For CsGeCl3 (R3m), the task is to tune the strain along [1-100] under uniaxial stress until the volume per atom is 33.780 Å³ to within 0.020 Å³. The calculations were done with PBE in VASP 6.6.1. The calculations can only be done at -0.75, 0, +0.75 and +1.5 %. Any answer has to come from that set.

First run: +1.5 %, giving 33.844 Å³.

The value so far is too high. Since stretching a crystal usually gives it more volume, the next setting to try is +0.75 %, which gave 33.736 Å³. That's where the search stops, with no setting inside the tolerance. The target, 33.780 Å³, lies between what +0.75 % and +1.5 % give, and those two are neighbours. +0.75 % is the closer of the pair at 33.736 Å³, and linear interpolation puts the crossing near +1.06 %.